This entry determines the share of Br replaced by Cl at which KH2Br3O (Pc) attains a density of 1.99 g/cm³, within a tolerance of 0.06 g/cm³. The calculations use PBEsol and were run in CP2K 2026.2. Calculations can be performed only at the following settings: 0, 33.3, 66.7 and 83.3 %.

At 33.3 %, the starting point, the result is 2.69 g/cm³. This is too high. Since a single run does not show in which direction to proceed, a second run is made at 83.3 %. It gives 1.77 g/cm³. A linear estimate from the last two results places the target near 71 %. The run is therefore made at 66.7 %, the closest setting available, and yields 1.95 g/cm³. The deviation from the target is within the tolerance, and the search ends here.

All runs discussed in this entry are summarised in the table below, in chronological order.

```
share replaced (%)	density (g/cm³)
33.3	2.69
83.3	1.77
66.7	1.95
```